Searching antimony-doped crystals that contain selenium for a target substitution energy

The question is which of 10 antimony-doped crystals that contain selenium has a substitution energy of 3.674 eV, within 0.100 eV. The substitution energy is calculated with r2SCAN+rVV10 in VASP 6.6.1, one candidate at a time.

The table below lists the change in volume per atom of every candidate, taken from earlier calculations.

```
candidate,crystal structure,defect,change in volume (%)
Mo4Te7Se,P3m1,"Sb-doped, cell of 36 atoms",-1.02
NbMoTe2Se2,P-6m2,"Sb-doped, cell of 24 atoms",3.54
PtSnSe4,P-3m1,"Sb-doped, cell of 24 atoms",0.30
WSeS,P-6m2,"Sb-doped, cell of 24 atoms",2.16
Mo2Te2SeS,P3m1,"Sb-doped, cell of 24 atoms",4.43
TaWSe4,P-6m2,"Sb-doped, cell of 24 atoms",4.27
W2Te2SeS,P3m1,"Sb-doped, cell of 24 atoms",-0.17
GeBi2Se4,R3m,"Sb-doped, cell of 28 atoms",1.56
WMoTeSe3,Cm,"Sb-doped, cell of 24 atoms",0.84
TaW3Te4Se4,P3m1,"Sb-doped, cell of 36 atoms",-0.40
```

Earlier results show a trend among antimony-doped crystals that contain selenium: the change in volume per atom and the substitution energy mostly rise together, so a larger change in volume per atom points to a higher substitution energy. The candidates are chosen accordingly. The search opens with Sb-doped W2Te2SeS, at 1.019 eV. Since the result falls short of the target, the next choice is Sb-doped TaWSe4, whose change in volume per atom of 4.27 % is larger. It yields 3.641 eV. The search therefore ends here, with this crystal as the one sought.